**Search among crystals of space group P3m1 for a set maximum atomic spin moment**

This memo tracks a search over 11 crystals of space group P3m1. Target maximum atomic spin moment: 0.307 μB, within 0.060 μB. Runs use PBE in CP2K, one crystal at a time. All geometries come from a prior relaxation with rev-vdW-DF2.

The candidates and their density of states near the Fermi level, as found in earlier calculations, are as follows.

| candidate | DOS within 0.2 eV of the Fermi level (states/eV per atom) |
|---|---|
| Re2SeS3 | 0.8 |
| ZrVSnSe6 | 0.4 |
| ReSnSe4 | 0.5 |
| CrSbS3 | 0.4 |
| HfVSnSe6 | 0.3 |
| ReSnSeS3 | 0.4 |
| ReSnSe2S2 | 0.4 |
| TiVSnSe6 | 0.4 |
| PdReSe2S2 | 1.0 |
| VMoSe3S | 0.2 |
| ReMoSeS3 | 0.5 |

In earlier results for crystals of space group P3m1, density of states near the Fermi level and maximum atomic spin moment mostly move in opposite directions. A higher density of states near the Fermi level points to a smaller maximum atomic spin moment. The next candidate is picked on that basis.

First candidate: TiVSnSe6. Its maximum atomic spin moment is 1.733 μB.

Too high, so we look for a higher density of states near the Fermi level. Re2SeS3 has 0.8 states/eV per atom. It gives 0.325 μB.

Result accepted: Re2SeS3, with 0.325 μB. Total: two runs.